## Search over biaxial strain in the (0001) plane for a target mean nearest-neighbour distance in Ti2CS (P6_3/mmc)

Sought here is the biaxial strain in the (0001) plane that gives Ti2CS (P6_3/mmc) a mean nearest-neighbour distance of 2.2332 Å within 0.0020 Å. The values come from r2SCAN in the unnamed code. At settings other than -2, -1, 0, +1 and +2 %, no runs can be done.

With +2 % as the starting point, the value is 2.2672 Å. The value so far is too high. Since stretching a crystal usually moves its atoms apart, the next run moves to 0 %, which gives 2.2447 Å. By a linear estimate, the target lies at about -1.0 %. Running at the nearest setting, -1 %, yields 2.2340 Å. The target of 2.2332 Å is met within the tolerance, and the search is complete after three runs.